Let's find the pressure at which the lattice parameter a of MgZn2SnO4 (P-42m) hits 4.80 Å, within 0.01 Å. We use GPAW with PBE for each run. The list of possible settings is short: 0, 4, 8 and 12 GPa. Nothing outside that list can be run.

First we try 0 GPa. The result is 4.85 Å. The value so far is too high. We know that pressure usually shortens the lattice parameters, so the next setting should be on the side this points to. That is 4 GPa, and it gives 4.80 Å. That is within the tolerance, and the search stops after two runs.